Tuning the minimum direct gap of W3MoS8 (Imm2) by biaxial strain in the (010) plane

Target: a minimum direct gap of 1.42 eV ± 0.01 eV for W3MoS8 (Imm2). Parameter varied: biaxial strain in the (010) plane. Method: PBE+D3(BJ), the unnamed code. The protocol allows calculations at -3, -2, -1 and 0 % and at no intermediate or further settings.

Run 1, at -3 %, gives 1.32 eV. Since the result at the extreme setting was already too low, the search continues on the one remaining side with -1 %, which gives 1.46 eV. Estimate (straight line through the last two runs): about -1.6 %. Next run at -2 %, nearest available. Result: 1.39 eV. Settings -2 % and -1 % are neighbours, and the target of 1.42 eV lies between their results. Neither result is acceptable. The closest is that for -2 %, namely 1.39 eV, and linear interpolation between the two suggests the target would be met at about -1.6 %.